Using MACE 0.3.16 with MACE-MPA-0, I looked for the pressure at which the mean nearest-neighbour distance of Ca2VN3 (C2/c) came to 2.006 Å, allowing a deviation of 0.002 Å. Only the settings 0, 2, 4 and 6 GPa were available for runs, so I could not check anything in between.

At 0 GPa, the first result was 2.012 Å. Since pressure usually brings the atoms closer together and the current value was too high, the next run went to 4 GPa. That run gave 1.993 Å.

From a linear estimate based on the last two runs, the target lay at about 1.3 GPa. I used 2 GPa, the nearest setting available, and got 2.002 Å. I stopped once it was clear that no setting would work. 0 GPa and 2 GPa are neighbours, and their results enclosed 2.006 Å, but neither came within the tolerance. A straight line through the two results crosses the target at about 1.2 GPa. The closest actual result was 2.002 Å, for 2 GPa.